# Matching a set volume per atom within crystals of space group P3m1

Question: which of 11 crystals of space group P3m1 has a volume per atom of 22.958 Å³, within 0.500 Å³? We calculate the volume per atom with rev-vdW-DF2 in Quantum ESPRESSO 7.5, one candidate at a time. Each candidate with its mean atomic mass, which we already have:

| candidate | mean atomic mass (u) |
|---|---|
| Ga8As3N5 | 53 |
| Hf2TiTa2Se10 | 104 |
| HfWTe4 | 145 |
| InH2N | 33 |
| AlInTeSe | 87 |
| PtSiSnC | 88 |
| Mo4Te6SeS | 105 |
| ZrSnSe2S2 | 72 |
| Al2CuSnS5 | 44 |
| WSn3Se5S3 | 86 |
| WMo2SnTe8 | 126 |

Earlier results on crystals of space group P3m1 link the two properties. Where the mean atomic mass is higher, the volume per atom is mostly larger as well, and this guides which candidate to try.

1. HfWTe4 first. Its volume per atom is 27.762 Å³.
2. The result is above the target, so we move to a lower mean atomic mass. Mo4Te6SeS has 105 u and gives 23.902 Å³.
3. Linear estimate from the last two results: a mean atomic mass of about 95 u. The closest remaining candidate is PtSiSnC (88 u). Result: 16.433 Å³.
4. A linear estimate puts the required mean atomic mass at about 103 u. Among the remaining crystals Hf2TiTa2Se10, at 104 u, is nearest. Its result is 23.025 Å³.

That settles it. This crystal is the one looked for.